Screening crystals of three elements for a target effective hole mass

Among 14 crystals of three elements, one is wanted with an effective hole mass of 1.8 mₑ, give or take 0.1 mₑ. The effective hole mass comes from WC calculations in SIESTA, run for one candidate at a time. For each candidate, the band gap is known from earlier calculations:

| candidate | band gap (eV) |
|---|---|
| Ag3PO3 (R3c) | 1.307 |
| GaInO3 (R3c) | 1.450 |
| Zn2Cd3Te5 (R3m) | 0.746 |
| LiNbO3 (R3c) | 3.301 |
| LiNbO3 (R-3c) | 2.408 |
| MgCO3 (R-3c) | 4.896 |
| ZrSiC2 (P6_3mc) | 0.795 |
| Sc3InN4 (Pm-3m) | 0.416 |
| NaCu3O2 (R-3m) | 1.199 |
| RbInS2 (I4/mcm) | 2.125 |
| In6AsP5 (C222) | 0.372 |
| Zn3MoN4 (P2_1) | 0.357 |
| K4CdP2 (R-3m) | 0.916 |
| MnWO4 (P2/c) | 0.544 |

For crystals of three elements, earlier results point to a simple pattern: the band gap and the effective hole mass tend to rise together. A larger band gap mostly means a larger effective hole mass, and the choice follows from that.

A first calculation for Sc3InN4 yields an effective hole mass of 0.5 mₑ.

That is below the target. Next comes LiNbO3 (R-3c), with a larger band gap of 2.408 eV, and it gives 1.8 mₑ.

So this is the crystal in question, and the search stops after two runs.